To find the strain along [001] under uniaxial stress that gives InCuSe2 (I-42d) a uniaxial stress of -0.30 GPa within 0.07 GPa, I ran PBE+D3(BJ) calculations in CP2K. Settings other than -2, -1, +1 and +2 % cannot be run.

I started at +1 %, which gives 0.35 GPa.

The value so far is too high. Since more stretching needs more tensile stress, the next run was -1 %, which gave -0.32 GPa. This meets the target of -0.30 GPa within the tolerance, and the search stops after two runs.